Search over biaxial strain in the (10-10) plane for the target volume per atom of Mg (hcp)

For Mg (hcp), we vary the biaxial strain in the (10-10) plane and calculate the volume per atom with PBE+rVV10L in VASP until it meets 23.43 Å³, within 0.06 Å³. The search is limited to the settings 0, +1.5, +3 and +4.5 %.

The first run, at 0 %, gives 22.75 Å³.

The value so far is too low. Since stretching a crystal usually gives it more volume, the search moves to +1.5 %, which gives 22.99 Å³.

A straight line through the two latest results meets the target near +4.3 %, so the next run uses +4.5 % and returns 23.92 Å³.

The last two runs, joined by a straight line, point to roughly +2.9 %. At +3 %, the nearest available setting, the result is 23.44 Å³.

This lies within the tolerance of the target, so the search ends here.